We search among 14 crystals that contain tin for a crystal with a band gap of 0.28 eV, within 0.06 eV. We calculate the band gap for one candidate at a time with LDA in FLEUR. All calculations use structures that we first relax with PBE.

For every candidate, the mean atomic mass is already known and appears in the table below.

```
candidate,structure,mean atomic mass (u)
SnPb4Te4Se,Imm2,153.69
SiSn,zinc blende,73.40
Mn2CdSnO6,R3,43.70
SrSnO3,Pnma,50.87
Ba2TiSnO6,P4/mmm,53.72
SnPb,I-4m2,162.95
Si4SnC5,P3m1,29.11
Sn3N4,Fd-3m,58.88
Ge2SnTe3,P-3m1,107.80
ZrHf2SnO8,I-42m,57.91
AgAu2Sn,F-43m,155.13
HfSn3O8,Cmmm,55.22
Si2Sn,P3m1,58.29
Ag5PdSn2,Pmm2,110.40
```

The choice of candidates follows a trend seen in earlier results for crystals that contain tin. In these, a higher mean atomic mass usually comes with a smaller band gap.

For Ag5PdSn2, the first candidate, the calculation gives 0.00 eV. Since the result is too low, the next candidate has a lower mean atomic mass. Ge2SnTe3 (107.80 u) gives 0.25 eV. We reach the target with Ge2SnTe3, at 0.25 eV, after two runs in total.